# Picking from sheets that contain niobium a crystal with the right work function

Here is the search for a work function of 7.3 eV, within 0.1 eV, among 10 sheets that contain niobium. The work function was calculated for one candidate at a time, with PBEsol in GPAW 26.7.0.

The table below gives the mean nearest-neighbour distance for each candidate, taken from earlier calculations.

```
candidate,mean nearest-neighbour distance (Å)
NbMoO4,2.03
NbW3Te8,2.72
NbWS4,2.41
NbWSe3S,2.48
TaNbSb2Se8,2.59
TaNbTe4,2.77
NbW3Se8,2.53
TaNbCS2,2.32
NbW3S8,2.40
NbW3O8,2.02
```

For sheets that contain niobium, previous results suggest that where the mean nearest-neighbour distance is larger, the work function is mostly smaller. I let that guide the search. The search began with NbWSe3S, giving 5.5 eV. Too low, so I moved to a crystal with a smaller mean nearest-neighbour distance, namely NbMoO4 (2.03 Å), which gave 7.4 eV. So this is the crystal in question, and the search ended after two runs.